In this exercise, we look for the strain along [100] under uniaxial stress at which Ti3GeO8 (C2) has a density of 2.19 g/cm³, to within 0.01 g/cm³. The calculations use PBEsol in GPAW. You can only run the calculation at the following settings: -3.6, -2.4, -1.2 and 0 %.

The calculation at -2.4 % comes out at 2.15 g/cm³. We move to -3.6 %, since the value so far is too low and stretching a crystal usually lowers its density. This run gives 2.19 g/cm³. This lies within the tolerance of the target, so no further runs are needed.